The task is to find the isotropic strain that gives Si (Ia-3) a volume per atom of 19.42 Å³ within 0.04 Å³. Each run is a PBEsol calculation in the unnamed code. Runs are restricted to the following settings: -3.8, 0, +1.47, +2.63 and +2.83 %.

The first run is at 0 % and gives 17.98 Å³. So far the value is too low. The next setting follows from the fact that a stretched lattice has more volume per atom, which points to +1.47 %. Its result is 18.79 Å³. Drawing a straight line through the last two results gives roughly +2.61 %. The next run is at +2.63 %, the nearest available setting, and gives 19.44 Å³. That result is within the tolerance of the target, which ends the search.